The task is to find, among 12 films with (11-20) faces that contain carbon, a crystal with a work function of 3.97 eV, to within 0.05 eV. Each candidate is calculated separately with PBEsol in VASP. Known values of the mean nearest-neighbour distance from earlier calculations are given for all candidates in the table below.

| candidate | crystal structure | film | mean nearest-neighbour distance (Å) |
|---|---|---|---|
| WSiC2(11-20) | P3m1 | 9.3 Å | 1.90 |
| V2SiC(11-20) | R-3m | 7.2 Å | 2.10 |
| Al2CO(11-20) | R3m | 4.8 Å | 1.85 |
| HfWCN(11-20) | P3m1 | 5.9 Å | 2.07 |
| SiC(11-20) | NiAs type | 4.3 Å | 1.89 |
| TaNbCN(11-20) | R-3m | 4.7 Å | 2.14 |
| TaNbC(11-20) | P3m1 | 6.2 Å | 2.10 |
| B2CS(11-20) | R3m | 4.3 Å | 1.63 |
| Nb2CS(11-20) | P6_3/mmc | 4.9 Å | 2.22 |
| ZrNbCN(11-20) | R3m | 8.0 Å | 2.12 |
| HfTaC2(11-20) | R-3m | 8.0 Å | 2.16 |
| Zr2Hf2CN3(11-20) | P-3m1 | 6.3 Å | 2.14 |

Earlier results for films with (11-20) faces that contain carbon suggest a rule. Those with a larger mean nearest-neighbour distance mostly show a smaller work function, and this steers the choice.

The first candidate is HfWCN(11-20). Its work function comes out as 4.15 eV.

The value is too high. ZrNbCN(11-20), with a larger mean nearest-neighbour distance of 2.12 Å, comes next and gives 3.27 eV.

Since the value is below the target, the next choice is V2SiC(11-20), whose mean nearest-neighbour distance is smaller at 2.10 Å. The result is 3.96 eV.

This is the crystal the search was looking for.